The aim is to find the pressure at which the lattice parameter b of TiTaVGe3 (Imm2) reaches 5.0835 Å, within 0.0070 Å. Calculations with MACE-MPA-0 in MACE are used to answer this. Calculations are available only at the settings 0, 5, 10 and 15 GPa.

The initial run is made at 0 GPa and gives 5.1353 Å. It is established that pressure usually shortens the lattice parameters. Since the value so far is too high, the search moved to 5 GPa, where the calculation gave 5.0814 Å. At 5 GPa, the value of 5.0814 Å lies within the tolerance, so 5 GPa is the answer. In total, two runs were needed. Interpolation between the runs suggests that 5.0835 Å is reached precisely at about 4.81 GPa.